Goal: find which of 13 crystals that contain chlorine has an effective electron mass of 0.430 mₑ, within 0.010 mₑ. Candidates are calculated one at a time with PBE in GPAW.

Earlier calculations have already provided the minimum direct gap of every candidate:

```
candidate,structure,minimum direct gap (eV)
Ag2ICl,R-3m,0.6
Rb2ClF,Pma2,4.7
Be2InN2Cl,P-6m2,0.8
Cs2BrCl,C2/m,4.4
BaSrCl2F2,Imma,5.7
K2SrSnCl6,P4/mmm,1.7
LiAgCl2,P4/mmm,3.5
K4I3Cl,Pm-3m,4.1
LiAg3Br2Cl2,P4mm,2.4
Li4Br3Cl,Pm-3m,5.2
Cs3K2Cl5,P4/mmm,4.9
Ag3BrCl2,Immm,1.2
NaLiCl2,P4/mmm,5.4
```

Among crystals that contain chlorine, a larger minimum direct gap has mostly gone with a larger effective electron mass in earlier results, and the choice follows this.

The first calculation, for Ag2ICl, gives 0.197 mₑ.

The result is below the target, so the next candidate has a larger minimum direct gap. Cs2BrCl, at 4.4 eV, gives 0.405 mₑ.

The last two results, joined by a straight line, point to a minimum direct gap near 4.9 eV. Among those left, Cs3K2Cl5 at 4.9 eV is closest, and it gives 0.385 mₑ.

Cs3K2Cl5 breaks the rule of thumb, moving the result away from the target. So minimum direct gap is not all that counts, and the search goes on. Since the value is too low, we pick BaSrCl2F2, whose minimum direct gap is larger at 5.7 eV. The result is 0.584 mₑ.

A straight line through the last two results meets the target at a minimum direct gap of about 5.1 eV, so we calculate Li4Br3Cl, the nearest remaining at 5.2 eV, and get 0.376 mₑ.

A linear estimate from the last two results places the target near a minimum direct gap of 5.3 eV. The closest remaining candidate is NaLiCl2, at 5.4 eV, which gives 0.435 mₑ.

With the target, 0.430 mₑ, met, this is the crystal sought. The search ends after six runs.